The question here is which biaxial strain in the (001) plane gives YScO3 (Pnma) a minimum direct gap of 4.12 eV, within 0.02 eV, and we settled it with BLYP calculations in SIESTA 5.4.2. All structures were relaxed with PBE before these calculations. The available runs are restricted to 0, +1.5, +3 and +4.5 %, and intermediate settings were not computed.

A first calculation at 0 % yields 4.46 eV. With the first run at an extreme setting giving too high a value, there was only one way to go, and +1.5 % was run next, giving 4.45 eV. Since the value moved toward the target without reaching it, we went on to +3 %, which yields 4.32 eV. The last two runs, joined by a straight line, suggest roughly +5.3 %, and the nearest setting we could use, +4.5 %, yields 4.12 eV. With this the target of 4.12 eV is met within the tolerance, and the search is complete.